Using r2SCAN in VASP, we calculate the melting point of AlIr (CsCl type) at several values of the pressure until it reaches 2796.4 K, within 20.0 K. Melting was simulated with a machine-learned potential, and the result corrected to r2SCAN. Calculations are available only at 0, 2.5, 5 and 7.5 GPa, so the answer has to be chosen from among these settings.

We begin at 0 GPa and obtain 2590.8 K. We started at one end of the available settings, and the value there is too low. Only the settings on the opposite side can help, so the next run uses 2.5 GPa and yields 2786.6 K. With this result inside the tolerance, the search is finished.